This section determines, by GFN1-xTB calculations in tblite, the biaxial strain in its plane that brings the mean nearest-neighbour distance of NbMoSe4 (single layer) to 2.5352 Å with a tolerance of 0.0010 Å. Only the settings -1.6, -0.8, 0, +0.8 and +1.6 % are available for these runs.

The search begins at -1.6 %, where the value is 2.5247 Å. It is known that stretching a crystal usually moves its atoms apart. With the present value too low, the search therefore moves to 0 %, which returns 2.5355 Å. The target is reached to within tolerance, and the search ends. By interpolation between the calculated points, the value would equal 2.5352 Å at roughly -0.044 %.